Here the task is to find the share of Si replaced by Ge that brings the density of SiO2 (P4_12_12) to 3.548 g/cm³, with a tolerance of 0.070 g/cm³. The runs are done with MACE-MPA-0 in MACE. Keep in mind that the only settings I am able to compute are 0, 25, 50, 75 and 100 %.

I begin at 25 %, which gives 2.510 g/cm³. So far the result is too low, but one point alone does not show the direction. At 75 % I obtain 3.249 g/cm³.

Drawing a straight line through the last two results, I expect the target near 95 %. I take the closest available setting, 100 %, and get 3.596 g/cm³. That meets the target 3.548 g/cm³ within the tolerance, and I stop.